Among 9 crystals that contain lithium, I looked for a density of 3.088 g/cm³ to within 0.200 g/cm³, calculating one candidate at a time with r2SCAN in GPAW. I started from the known mean atomic mass of each candidate:

| candidate | structure | mean atomic mass (u) |
|---|---|---|
| LiI | Cmcm | 66.92 |
| LiNbSe3 | C2/c | 67.35 |
| CsLi2Sb | Heusler | 67.14 |
| Li2ZrTi | Imma | 38.24 |
| Li2TlCd | F-43m | 82.67 |
| Li2GaPt | F-43m | 69.67 |
| Li6BiSb | R-3m | 46.55 |
| LiPb | P4/mmm | 107.07 |
| LiMg | CsCl type | 15.62 |

Earlier results for crystals that contain lithium show that those with a higher mean atomic mass mostly have a higher density, and I used this to guide my choice.

The search opens with LiMg, whose density turns out to be 1.277 g/cm³.

The result is below the target, so I picked Li2ZrTi, whose mean atomic mass is higher at 38.24 u. It gives 3.131 g/cm³.

This crystal fits the target of 3.088 g/cm³, and I stopped there after two runs.